We seek the strain along [11-20] under uniaxial stress at which the minimum direct gap of LaCuO2 (R-3m) equals 2.357 eV to within 0.008 eV. The calculations use WC as implemented in SIESTA 5.4.2. Runs are limited to 0, +1, +2 and +3 %, and no intermediate settings are available.

The initial calculation at +2 % yields 2.381 eV. The value exceeds the target. Since one run alone does not indicate the direction, we try +1 % next and obtain 2.420 eV.

The last two results define a straight line that meets the target at about +2.6 %. At +3 %, the nearest setting available, the value is 2.341 eV. The target of 2.357 eV falls between the results obtained for +2 % and +3 %, two adjacent settings, and both miss it by more than the tolerance. The search therefore ends with +3 % as the closest setting, at 2.341 eV. A straight line through the two results reaches the target near +2.6 %.